Using UPET 0.3.1 with PET-OMAD-S, the volume per atom is calculated for candidates from 14 crystals that contain gallium, one at a time, until one reaches 23.1 Å³ within 0.4 Å³. The mean atomic mass is already known for every candidate and is listed below.

| candidate | structure | mean atomic mass (u) |
|---|---|---|
| Ga2InAs3 | Cmc2_1 | 80 |
| Ga3Fe | P4_2/mnm | 66 |
| AlGa6As5P2 | Cm | 63 |
| GaIn2AsP2 | I-4m2 | 73 |
| AlGa4Sb4N | R3m | 81 |
| BaGa3Pt | I4mm | 108 |
| Sc4AlGaN6 | P4/nmm | 30 |
| Ga3Sb2As | Imm2 | 88 |
| GaB3Sb2As2 | P3m1 | 62 |
| BaAl2Ga2 | Fmmm | 66 |
| Ga5AsP2N2 | R3m | 51 |
| GaIn2SbN2 | P3m1 | 75 |
| Al2GaAs2P | P3m1 | 51 |
| Ga2BiP | I-42d | 95 |

In earlier work on crystals that contain gallium, those with a higher mean atomic mass were mostly found to have a larger volume per atom. Candidates are picked with this in mind.

The first candidate is Ga5AsP2N2, whose volume per atom comes out at 16.8 Å³. This is too low, so a crystal with a higher mean atomic mass comes next: Ga2InAs3, whose mean atomic mass is 80 u. It gives 24.4 Å³. A straight line through the two most recent results gives an estimated mean atomic mass of 75 u for the target. GaIn2SbN2, whose mean atomic mass of 75 u is the nearest available, gives 18.6 Å³. On the basis of the search rule and the values obtained, the required mean atomic mass lies between 75 u and 80 u. None of the candidates not yet calculated has a mean atomic mass in this interval, and the search therefore stops here. The nearest value obtained was 24.4 Å³, for Ga2InAs3.